The question is which of 11 crystals that contain arsenic has a minimum direct gap of 0.57 eV, within 0.10 eV. The minimum direct gap is calculated for one candidate at a time with r2SCAN+rVV10 in VASP 6.6.1. Structures used here come from an earlier relaxation with PBEsol.

Already known for all candidates, the mean atomic mass is listed below.

```
candidate,mean atomic mass (u)
ScGaAsP (R3m),55.14
In3As2P (P3m1),87.55
Al5GaAs6 (Pmm2),54.51
NaAs3H2O9 (P-1),26.25
Al3Ga2InAs6 (Cm),65.40
Cd2As2O7 (C2/m),44.24
Ga3In2As5 (R3m),81.34
Ga6Sb2AsP3 (Pm),69.14
In2AsP (P-4m2),83.88
GaInAsP (R3m),72.61
B6Sb2AsP3 (Pm),39.69
```

In earlier results for crystals that contain arsenic, the minimum direct gap is mostly smaller where the mean atomic mass is higher. This is used to choose the next candidate.

The first candidate is Cd2As2O7, with a minimum direct gap of 2.66 eV.

Too high. Next comes In2AsP, whose mean atomic mass is higher, at 83.88 u, and its result is 0.58 eV.

With this result, the crystal sought has been found.